This section concerns the pressure needed for the lattice parameter c of GaInHgSe4 (Aem2) to reach 11.36 Å, within a tolerance of 0.01 Å. I ran LDA calculations in SIESTA at successive settings. Calculations can be carried out only at the following settings: 0, 0.5, 1 and 2 GPa.

I began at 0 GPa and obtained 11.41 Å. Given that pressure usually shortens the lattice parameters, and that the value so far was too high, the appropriate next setting was 0.5 GPa. At this setting I found 11.36 Å. This lies within the tolerance around the target of 11.36 Å, so I ended the search after two runs.